This entry identifies which of 12 crystals that contain aluminium has a net spin moment per atom of 0.099 μB, within 0.010 μB. It calculates the net spin moment per atom for one candidate at a time with PBE in GPAW 26.7.0. Before these calculations, a relaxation with PBEsol fixed the crystal structures.

Earlier calculations provide the density of states near the Fermi level of every candidate. The table shows these values.

| candidate | structure | DOS within 0.2 eV of the Fermi level (states/eV per atom) |
|---|---|---|
| AlCoNiCu | I-4m2 | 1.197 |
| Al3CoCu2 | P4/mmm | 0.319 |
| AlCoCu4Ag2 | Pmm2 | 0.703 |
| Al2Co3Au3 | Fmmm | 0.840 |
| CeAlSi | I4_1md | 2.034 |
| CeAlSn | I4_1md | 2.565 |
| YTiAl2O6 | R32 | 0.272 |
| Al5Ag2IrRu | Pmm2 | 0.679 |
| Al5CoCu3 | P2/m | 0.438 |
| Mn2AlAs3 | P-6m2 | 0.649 |
| TiAlBi2O6 | Amm2 | 0.366 |
| Al5Cu2IrRu | Pmm2 | 0.657 |

In earlier results for crystals that contain aluminium, the net spin moment per atom is mostly larger when the density of states near the Fermi level is higher. The candidates are chosen with this in mind.

CeAlSn comes first and gives 0.337 μB. Too high. A candidate with a lower density of states near the Fermi level follows, namely CeAlSi at 2.034 states/eV per atom, and yields 0.286 μB. That is too high, so the next candidate has a lower density of states near the Fermi level: Al2Co3Au3, with a density of states near the Fermi level of 0.840 states/eV per atom. It gives 0.325 μB. The result for Al2Co3Au3 moves away from the target, against the rule of thumb, so the density of states near the Fermi level does not settle the matter alone. Since the value lies above the target, the search picks YTiAl2O6, whose density of states near the Fermi level of 0.272 states/eV per atom is lower. It gives 0.100 μB. This crystal meets the target of 0.099 μB, so no further candidate follows.